We search 8 crystals of space group P-4m2 that contain sulfur for a volume per atom of 27.0 Å³. The tolerance is 0.1 Å³. Candidates are calculated one after the other with PBE+D3(BJ) in CP2K.

We already know the mean atomic mass of all candidates. The table shows it.

| candidate | mean atomic mass (u) |
|---|---|
| Zn2SeS | 60.4 |
| CdHgTeS | 118.2 |
| MgHgS2 | 72.3 |
| Hg6SeS5 | 120.2 |
| Mg2SeS | 39.9 |
| CdHgS2 | 94.3 |
| ZnHgTeS | 106.4 |
| Cd6SeS5 | 76.1 |

This trend holds for crystals of space group P-4m2 that contain sulfur in earlier results: a higher mean atomic mass mostly means a larger volume per atom. It guides the next choice.

The first candidate is Cd6SeS5. Its volume per atom comes out at 25.9 Å³.

Below the target, the search moves to a higher mean atomic mass and takes CdHgS2 (94.3 u). This gives 25.7 Å³.

For CdHgS2, the value went the wrong way. The mean atomic mass alone does not decide the result. We continue. Since the value is too low, we try ZnHgTeS. Its mean atomic mass of 106.4 u is higher. The result is 27.1 Å³.

The tolerance is met. The search is complete after three runs.